A lattice parameter a of 5.735 Å, within 0.005 Å, is targeted for AlAs (zinc blende) by varying the pressure. All runs were made in Quantum ESPRESSO 7.5 with PBE. Only a fixed set of settings can be used for the runs, namely 0, 1, 2 and 4 GPa.

At 1 GPa, a value of 5.706 Å is obtained. The value so far is too low. Since pressure usually shortens the lattice parameters, the next run uses 0 GPa, which gives 5.734 Å. The result is close enough to the target of 5.735 Å, and two runs were needed in total.